## Finding the pressure that gives Ga2CdS4 (I-4) the wanted lattice parameter a

At which pressure does Ga2CdS4 (I-4) have a lattice parameter a of 5.4599 Å? We accept a deviation of 0.0100 Å. The calculations use PET-OMAD-S in UPET. You can run the calculation at 0, 1.5, 3 and 6 GPa, but at no other setting.

At 6 GPa, the first run gives 5.2838 Å.

So far the result is too low. We use a known fact here: pressure usually shortens the lattice parameters. This points to 1.5 GPa, which gives 5.4561 Å. That meets the target of 5.4599 Å. No more runs are needed.